Screening crystals that contain iron for a given net spin moment per atom

Using SCAN in VASP 6.6.1, the net spin moment per atom is calculated for candidates from a set of 13 crystals that contain iron, one after another, until one reaches 1.884 μB within 0.060 μB. All structures had first been relaxed using PBEsol, and these calculations start from the relaxed geometries. Values of the density of states near the Fermi level for the candidates are known from earlier calculations and are collected below.

| candidate | structure | DOS within 0.2 eV of the Fermi level (states/eV per atom) |
|---|---|---|
| LaFeO3 | R-3c | 0.31 |
| MnFe2Co | Cmmm | 0.64 |
| Fe2N | P-3m1 | 0.69 |
| FeNiB | Fmmm | 0.55 |
| Fe2CuPtB4 | Pm | 0.38 |
| FeCoNi | P3m1 | 1.00 |
| LaFe2BiO6 | R32 | 0.33 |
| Fe2NiPt | Pmmm | 0.59 |
| FeMoSn | P6_3/mmc | 0.50 |
| SrHfFe4Ge4 | C2/m | 0.54 |
| Fe2AsCl | R3m | 0.71 |
| Fe2CoRu | P4/mmm | 0.65 |
| FeNi | R-3m | 0.85 |

Earlier results for crystals that contain iron show that those with a higher density of states near the Fermi level mostly have a larger net spin moment per atom. This guides the choice of candidates.

1. The first candidate is LaFeO3, whose net spin moment per atom comes out as 0.834 μB.
2. The result lies below the target, so the search turns to MnFe2Co, whose density of states near the Fermi level of 0.64 states/eV per atom is higher. Its calculated value is 1.850 μB.

That result is within the tolerance, so this is the crystal that was sought.